This section asks which biaxial strain in the (001) plane gives Gd2SiGe (Amm2) a mean nearest-neighbour distance of 2.8276 Å, within 0.0020 Å. Each run is a PET-OMat-S calculation in UPET. Runs can be carried out at -1.6, -0.8, 0, +0.8 and +1.6 % but not in between or beyond these settings.

At 0 %, the starting point, the result is 2.8089 Å.
It is well established that stretching a crystal usually moves its atoms apart. With the current value too low, the sensible next choice is +1.6 %, and it yields 2.8263 Å.
This meets the tolerance, and the search ends here, having taken two runs in total.